## Candidates for a target effective hole mass among crystals of space group I-4m2

This section searches 9 crystals of space group I-4m2 for one with an effective hole mass of 0.108 mₑ to within 0.020 mₑ, calculating the effective hole mass of each candidate in turn with GLLB-SC in GPAW. The calculations used structures previously relaxed with PBEsol. For each candidate, the band gap from earlier calculations is as follows.

| candidate | band gap (eV) |
|---|---|
| Si3GeSn2 | 0.575 |
| MgZn2SeS2 | 3.558 |
| Cd2HgSeS2 | 1.181 |
| Si2Ge3Sn | 0.502 |
| AlB2N3 | 5.460 |
| Zn3Te2S | 1.935 |
| Al2GaSb3 | 1.294 |
| Al2InN3 | 3.125 |
| Al2Ga5InN8 | 3.022 |

For crystals of space group I-4m2, earlier results indicate that the effective hole mass is mostly larger when the band gap is larger. This is used to select candidates. Starting with Al2GaSb3 gives 0.161 mₑ. The value is above the target. The next candidate, Cd2HgSeS2, has a smaller band gap (1.181 eV) and gives 0.233 mₑ. The rule fails for Cd2HgSeS2, whose result is further from the target. The band gap is not all that counts. Since the result exceeds the target, the search turns to Si2Ge3Sn, whose band gap is smaller, at 0.502 eV. Its result is 0.104 mₑ. With a deviation from 0.108 mₑ inside the tolerance, this crystal is the one sought.